We search for the biaxial strain in its plane that brings the effective hole mass of In2BrCl (single layer) to 0.643 mₑ ± 0.006 mₑ. All runs use GLLB-SC in GPAW. All structures had first been relaxed using r2SCAN. The choice of setting is limited to 0, +1, +2 and +3 %.

First run: +2 %, giving 0.626 mₑ. The value is below the target. To find the direction, we run at +1 % and get 0.656 mₑ. The search ends without a match. The target of 0.643 mₑ sits between the results for +1 % and +2 %. These settings are adjacent, and neither result is close enough. The best is +1 %, giving 0.656 mₑ. Interpolating linearly gives an estimate of about +1.4 %.